Identification of a crystal with a prescribed effective electron mass among crystals that contain strontium

Calculations with GLLB-SC in GPAW 26.7.0 are performed on one candidate at a time to find which of 13 crystals that contain strontium has an effective electron mass of 0.545 mₑ, within 0.020 mₑ. The calculations were carried out on structures that had already been relaxed with PBEsol.

Values of the minimum direct gap are available from earlier calculations for all candidates and are collected in the table below.

| candidate | structure | minimum direct gap (eV) |
|---|---|---|
| SrAlGeH | P3m1 | 2.08 |
| SrTiO3 | P4mm | 4.32 |
| BaSrAsI | R3m | 2.94 |
| SrCdBiF | P4/nmm | 0.98 |
| Sr2TiPbO6 | P4mm | 2.76 |
| BaSrTi2O6 | I4mm | 3.88 |
| BaSrNF | R3m | 3.77 |
| Sr2H2BrCl | P4mm | 6.99 |
| SrCdF4 | P4/nmm | 7.39 |
| SrMgSe2 | R-3m | 4.53 |
| SrMgF4 | R-3m | 11.81 |
| SrCO3 | Pnma | 7.87 |
| Sr2SeSO2 | Cc | 2.55 |

Earlier results for crystals that contain strontium show that those with a larger minimum direct gap mostly have a larger effective electron mass. This trend was used to guide the choice of candidates. For SrMgSe2, the first crystal calculated, the effective electron mass comes out as 0.419 mₑ. This result is too low, so a crystal with a larger minimum direct gap is taken next: SrCdF4, with a minimum direct gap of 7.39 eV. It gives 0.751 mₑ. The value is too high, and Sr2H2BrCl, having a smaller minimum direct gap of 6.99 eV, is therefore examined. It gives 0.536 mₑ. This crystal is therefore the one that was sought, and the search was concluded after three runs.